The aim here is to find the biaxial strain in the (001) plane that gives Ti3SiO8 (C2/m) a volume per atom of 9.991 Å³, within 0.010 Å³. All runs use PET-OMat-S, in UPET. Runs are available only at -0.8, 0, +0.8 and +1.6 %.

The search starts at +0.8 %. This gives 10.057 Å³.

The next run uses −0.8 % and gives 9.911 Å³. This choice follows from the last result, which was too high, and from the fact that stretching a crystal usually gives it more volume.

By a linear estimate from the last two runs, the target lies at about +0.08 %. The next run is at 0 %, the closest setting. It gives 9.988 Å³.

The result is close enough to the target. The search took three runs.